This section searches 16 crystals of space group Pm for a minimum direct gap of 0.63 eV ± 0.07 eV. Calculations use rev-vdW-DF2 in VASP, one candidate at a time.

The following table lists the known mean atomic mass of each candidate.

| candidate | mean atomic mass (u) |
|---|---|
| Zn5Sn3TeSe7 | 85.2 |
| Cu2C2SN2O | 28.4 |
| GeSnSe2 | 87.3 |
| W3MoTe4Se4 | 122.8 |
| GaIn3Se4 | 91.3 |
| Mo4Te3Se5 | 96.8 |
| W2Mo2Te7S | 123.7 |
| Mg2CdSnO4 | 43.0 |
| Sn8TeSe5S2 | 96.0 |
| CrMo3O12 | 33.2 |
| AlB3N4 | 14.4 |
| WSiAs2O8 | 40.8 |
| WMoBr4O4 | 66.3 |
| WMoSeS3 | 75.8 |
| ScB3N4 | 16.7 |
| PtSnSe3S | 97.1 |

Earlier results for crystals of space group Pm show that those with a higher mean atomic mass mostly have a smaller minimum direct gap. This guides the choice of candidates.

The search starts with PtSnSe3S, which gives 0.45 eV. Since the value is below the target, GaIn3Se4 is chosen for its lower mean atomic mass (91.3 u). Result: 0.17 eV. With GaIn3Se4, the search moved away from the target, showing that mean atomic mass is not all that counts. Since the value is below the target, WMoSeS3 is chosen for its lower mean atomic mass (75.8 u). Result: 1.54 eV. Linear estimate from the last two results: mean atomic mass ≈ 86.1 u. Nearest remaining candidate: Zn5Sn3TeSe7 (85.2 u), result 1.40 eV. Above target. A candidate with a higher mean atomic mass is taken: GeSnSe2, mean atomic mass = 87.3 u, giving 0.61 eV. Search complete: this crystal meets 0.63 eV.